Screening of crystals of two elements for a target band gap

Among 10 crystals of two elements, a crystal with a band gap of 1.761 eV, within 0.200 eV, is sought. Candidates are calculated one after the other with G0W0@PBEsol in VASP 6.6.1. All calculations were performed on structures previously relaxed with rVV10.

For all candidates, the mean atomic mass is known in advance. The values are given in the following table.

\begin{tabular}{lrr}
\hline
candidate & structure & mean atomic mass (u) \\
\hline
GaSe & R3m & 74 \\
BN & P-6m2 & 12 \\
MoS2 & R3m & 53 \\
GeSe & Pnma & 76 \\
MgO & P4/mmm & 20 \\
GeSe & wurtzite & 76 \\
BN & P6\_3/mmc & 12 \\
GeS & Cmcm & 52 \\
MoTe2 & R3m & 117 \\
MoSe2 & P6\_3/mmc & 85 \\
\hline
\end{tabular}

The selection is guided by a trend seen in earlier results for crystals of two elements: where the mean atomic mass is higher, the band gap is mostly smaller.

A first calculation was made for GeS (Cmcm), giving 0.940 eV. The value is too low. The search moves to a lower mean atomic mass. For BN (P-6m2), with 12 u, the result is 5.920 eV. That is too high, so the next candidate should have a higher mean atomic mass: MgO, with a mean atomic mass of 20 u. It gives 3.769 eV. The search has been concluded without a match. On the basis of the results obtained so far and the rule used to guide the search, the wanted crystal is expected to have a mean atomic mass between 20 u and 52 u, but none of the untried candidates falls in that range. The closest result, 0.940 eV, was obtained for GeS (Cmcm).